Using MACE-MPA-0 in MACE 0.3.16, we calculate the density of MgO (rock salt) at several values of the share of Mg replaced by Zn until it reaches 4.0 g/cm³, within 0.2 g/cm³. Calculations are available only at 0, 25, 50, 75 and 100 %, so the answer has to be chosen from among these settings.

The search opens with a run at 100 %, which gives 6.6 g/cm³. We started at one end of the available settings, and the value there is too high. Only the settings on the opposite side can help, so the next run uses 75 % and yields 5.9 g/cm³. A straight line through the last two runs reaches the target at about 7 %. The nearest available setting is 0 %, which gives 3.5 g/cm³. Drawing a straight line through the last two results, we expect the target near 16 %. We therefore run at 25 %, the closest available setting, and obtain 4.3 g/cm³. Since no further setting lies between 0 % and 25 %, and neither of their results is within the tolerance of the target, no setting satisfies the condition. The closest is 25 %, which gives 4.3 g/cm³. Linear interpolation between the two results suggests that 4.0 g/cm³ would be met at about 16 %.